### Target band gap of AlN (P-6m2): scan over number of layers

The question was at which number of layers the band gap of AlN (P-6m2) would come to 2.513 eV, with a tolerance of 0.030 eV. Calculations with LDA in FLEUR MaX-R8.1 were used to answer it. The calculations started from crystal structures that had been relaxed with rVV10. Only the settings 1, 2, 3 and 4 layers were accessible to the calculations.

We started at 4 layers, which gave 2.291 eV.

The opening run sat at one end of the range of settings, and its result was too low. That left settings on one side only, and the run at 2 layers that followed gave 2.532 eV.

With this result inside the tolerance, the search was complete after two runs.